## Candidates among crystals of four elements for a wanted minimum direct gap

The question was which of these 10 crystals of four elements has a minimum direct gap of 2.92 eV, give or take 0.09 eV. I ran the candidates one by one with PBEsol in VASP.

The table lists the mean nearest-neighbour distance of every candidate. These values come from earlier calculations.

| candidate | structure | mean nearest-neighbour distance (Å) |
|---|---|---|
| Al4GaBi3O12 | R3 | 1.968 |
| SrCdAsI | Pmm2 | 2.821 |
| AlInCu2S4 | P-3m1 | 2.213 |
| LiGaHg2Te4 | I-4 | 2.686 |
| Sc2GaInN4 | P2/m | 2.211 |
| YAl4GaN6 | Cm | 1.919 |
| Na2LiScF6 | Fm-3m | 2.132 |
| CsRb5Au2Ge8 | Pmm2 | 2.892 |
| Cs2KAsI6 | Fm-3m | 3.171 |
| CsSbP2O8 | P-3 | 1.706 |

Among crystals of four elements, a larger mean nearest-neighbour distance mostly goes with a smaller minimum direct gap. That guides the choice here. SrCdAsI came first, with a result of 1.26 eV. Too low. Next was AlInCu2S4, with a smaller mean nearest-neighbour distance of 2.213 Å. The result was 1.15 eV. That didn't follow the rule. The result for AlInCu2S4 moved away from the target, so more than mean nearest-neighbour distance matters here. I kept going. Since the result is too low, we turn to CsSbP2O8, which has a smaller mean nearest-neighbour distance (1.706 Å). It gives 3.29 eV. The last two results, on a straight line, call for a mean nearest-neighbour distance near 1.794 Å. Among the remaining crystals, YAl4GaN6 is closest with 1.919 Å. Its result was 2.94 eV. This one fits, so I stopped here.